This search looks for a crystal with a bulk modulus of 46.3 GPa, within 5.0 GPa, among 13 crystals of space group C222. Each candidate in turn gets a PET-OMAD-S calculation in UPET 0.3.1.

For each candidate, earlier calculations supply the volume per atom, shown in the table that follows.

| candidate | volume per atom (Å³) |
|---|---|
| Nb8CN5 | 11.8 |
| Zr3TiO8 | 13.4 |
| Ta2WSi6 | 14.0 |
| Sc4Cu2AsPSe4 | 24.4 |
| Ti2TaSi6 | 14.0 |
| Mg3CuAg4 | 16.6 |
| HfMo2Si6 | 14.0 |
| Si4Ge6SnPb | 23.9 |
| Al8Cu3Pt | 14.9 |
| AlGa2In2Sb5 | 31.0 |
| Ti2WMoSi8 | 13.5 |
| Zn3CdP8 | 18.9 |
| Ta2MoSi6 | 14.0 |

The search draws on earlier results for crystals of space group C222, which show that a larger volume per atom mostly comes with a lower bulk modulus.

1. A calculation on Ti2TaSi6 opens the search and returns 151.2 GPa.
2. To bring the result down toward the target, we choose a larger volume per atom: Si4Ge6SnPb with 23.9 Å³, giving 62.6 GPa.
3. A linear estimate from the last two results points to a volume per atom near 25.7 Å³. The closest remaining candidate is Sc4Cu2AsPSe4, at 24.4 Å³, and it yields 65.8 GPa.
4. For Sc4Cu2AsPSe4, the rule of thumb fails: the result moves away from the target. The volume per atom is therefore only a rough guide, and we keep searching. Since the value is too high, the next choice is AlGa2In2Sb5, with a larger volume per atom of 31.0 Å³. The calculation returns 44.1 GPa.

This crystal matches the target of 46.3 GPa, so no further candidate is needed.